### Finding the pressure that gives NaScHf2O6 (I-42m) a target band gap

We search for the pressure that sets the band gap of NaScHf2O6 (I-42m) to 6.103 eV within 0.010 eV. Each run uses GLLB-SC in GPAW 26.7.0. Before computing these properties, we relaxed each structure with PBE. Calculations are available only at 0, 4, 8 and 16 GPa.

Our first run uses 0 GPa and returns 6.015 eV. A value that is too low results from the first, extreme setting. Only the settings on one side stay in play. 4 GPa follows and gives 6.110 eV. This is within the tolerance, so no further run is needed. By interpolation, the setting for exactly 6.103 eV is about 3.71 GPa.